**Step by step: setting the band gap of Ti2N2O (Cc) with the biaxial strain in the (001) plane**

At which biaxial strain in the (001) plane does the band gap of Ti2N2O (Cc) reach 1.492 eV? We allow a tolerance of 0.005 eV and find the answer with PBE calculations in VASP 6.6.1. To answer this, we work with a short list of settings: -3.6, -2.4, -1.2 and 0 %. No other settings can be used for the runs.

We begin at 0 %. This first run gives 1.453 eV. A value that is too low at an extreme setting narrows the search a good deal: only the settings on one side are left. Following this, we move on to −2.4 %. The calculation gives 1.528 eV. The last two runs define a straight line, and that line reaches the target near −1.2 %. The closest setting on offer is −1.2 %. It gives 1.493 eV. We have reached 1.492 eV within the tolerance, and the search ends here.